The aim is to find the biaxial strain in the (001) plane at which the density of LuTaO4 (P2/c) reaches 9.579 g/cm³, within 0.020 g/cm³. Calculations with PBEsol in VASP 6.6.1 are used. Only the settings 0, +1, +2 and +3 % are accessible to the calculations.

At 0 %, the first run yields 9.851 g/cm³. Because stretching a crystal usually lowers its density, a value that is too high points to the next setting, +1 %. It gives 9.717 g/cm³. A straight line through the last two runs reaches the target at about +2.0 %. The nearest available setting, +2 %, gives 9.583 g/cm³. This lies within the tolerance, and the search is complete.